r2SCAN calculations in the unnamed code are used to find at which share of Si replaced by Ge the lattice parameter a of VCo2Si2 (I4/mmm) equals 3.5413 Å, within 0.0080 Å. The accessible settings are limited to 0, 25, 50, 75 and 100 %, and no intermediate values can be run.

Starting at 100 %, the result is 3.7109 Å. With the first run at the end of the available range and its result too high, all remaining candidates lie on one side. 50 % is tried next and gives 3.6652 Å. Since the last step was too small, the next run goes further, to 25 %, and gives 3.6359 Å. Right direction, but not far enough yet. At 0 %, further along, the result is 3.5412 Å. The search is complete, since this value is within the tolerance.